**Picking one of the crystals of space group Imma by its density**

This section searches 14 crystals of space group Imma for one with a density of 11.2 g/cm³. A deviation of 0.4 g/cm³ is allowed. Each candidate is calculated separately with PBEsol in VASP.

The following table gives the mean atomic mass of each candidate, which is already known.

```
candidate,mean atomic mass (u)
Ge2C,52.4
ZrAlPd,74.9
Pb2C,142.1
LaGaO3,51.3
MgAl,25.6
NaAlH2CO5,14.4
Mg2H3F,11.8
Sn2C,83.1
LiCo2O4,27.0
BaSnO3,60.8
HfSnO4,60.2
LaAu2,177.6
FeNiB2,34.0
Sr3SiS,64.6
```

The choice of candidate follows earlier results. For crystals of space group Imma, the mean atomic mass and the density mostly rise together.

The search begins with Sn2C. Its density is 6.8 g/cm³. This result is too low. So the next candidate should have a higher mean atomic mass. I chose Pb2C, with a mean atomic mass of 142.1 u. It gives 9.8 g/cm³. A straight line through the last two results puts the target at a mean atomic mass of about 169.6 u. Of the remaining candidates, LaAu2 comes nearest, with 177.6 u. It gives 12.9 g/cm³. After three runs, no matching crystal was found. The search rule and the earlier results set the expected mean atomic mass between 142.1 u and 177.6 u. However, no untried candidate has a mean atomic mass in this interval. The nearest result belongs to Pb2C, with a value of 9.8 g/cm³.